Using PET-OMAD-S in UPET 0.3.1, we determined the share of Cl replaced by I required for the volume per atom of BaCl2 (Pnma) to equal 29.936 Å³ within 0.500 Å³. Runs are available at 0, 12.5, 62.5, 87.5 and 100 % and at no other settings.

The first calculation, at 100 %, gave 40.537 Å³. An extreme setting was used for the first run, and its value exceeded the target. The remaining candidates therefore all lay to one side of it. Moving to 87.5 % gave 38.998 Å³. A straight line through the last two points reaches the target at about 14 %. The nearest available setting is 12.5 %, which gave 29.689 Å³. The result is within the tolerance, and no further runs were needed. In total the search took three runs.